Finding a given maximum zone-centre phonon frequency without LO shift among crystals that contain phosphorus

The task is to find, among 14 crystals that contain phosphorus, one with a maximum zone-centre phonon frequency without LO shift of 459.57 cm⁻¹, within 10.00 cm⁻¹. Candidates are calculated one by one with PET-OMAD-S in UPET.

For each candidate, the mean nearest-neighbour distance is known from earlier calculations. The table shows these values.

```
candidate	structure	mean nearest-neighbour distance (Å)
Al2GaSb2P	P3m1	2.5063
Mg4PBr5	P-62m	2.5685
AlGa2InP4	I-42m	2.3842
Ga4SbAsP2	I-42m	2.4226
Ga2In4AsP5	Pm	2.4495
SiGe2P4	P2_1/m	2.2945
In4B2Sb3P3	P3m1	2.3841
CdSnAsP	R3m	2.5612
Al3In3PN5	P3m1	2.0114
Zr3Si3P8	P-6	2.3594
ZrP	rock salt	2.6167
Ru2P	antifluorite	2.3735
Hg2PbP2	Cmcm	2.6114
TaNb2P3	C2	2.5148
```

We rely on a trend seen in crystals that contain phosphorus. There, the maximum zone-centre phonon frequency without LO shift is mostly lower when the mean nearest-neighbour distance is larger. The trend applies only to crystals that contain phosphorus. ZrP is calculated first and gives 328.85 cm⁻¹. Too low. Next comes Ga2In4AsP5, whose mean nearest-neighbour distance is smaller at 2.4495 Å. Its result is 348.40 cm⁻¹. Below target. We move to a smaller mean nearest-neighbour distance and calculate SiGe2P4, at 2.2945 Å. This gives 493.10 cm⁻¹. By a linear estimate, the target corresponds to a mean nearest-neighbour distance of about 2.3304 Å. Among those left, Zr3Si3P8 (2.3594 Å) is closest. The calculation gives 464.93 cm⁻¹. This crystal meets the target. No further candidates are needed.